Calculations with LDA in SIESTA 5.4.2 are used to find, among 11 crystals that contain hafnium, one whose formation energy equals −3.418 eV/atom within 0.070 eV/atom. One candidate is calculated at a time.

Each candidate's mean nearest-neighbour distance has already been calculated. The values are given in the table below.

```
candidate     structure  mean nearest-neighbour distance (Å)
HfTeSe            P-6m2                               2.7645
HfTa2NbC4           R3m                               2.2168
ZrHfTe2Se2           Pm                               2.7116
HfSnSe2S2          P3m1                               2.5940
HfMo2       cubic Laves                               2.7836
HfTiCuBi3          Pmm2                               2.8686
Hf2MoSnS8          P3m1                               2.4977
HfV2WSi4             Pm                               2.4791
Hf2TiRuN4          Pmmm                               2.1567
Hf3SiSe8           C2/m                               2.5480
ZrHfNb2O8           I-4                               2.0464
```

In earlier results for crystals that contain hafnium, the formation energy was mostly higher when the mean nearest-neighbour distance was larger. This tendency is used to select among the candidates. Calculated first, Hf2TiRuN4 has a formation energy of −1.788 eV/atom. The value is above the target. Next comes a crystal with a smaller mean nearest-neighbour distance: ZrHfNb2O8, at 2.0464 Å. Its result is −3.390 eV/atom. With this result the target of −3.418 eV/atom is met within the tolerance, and this crystal is therefore the answer.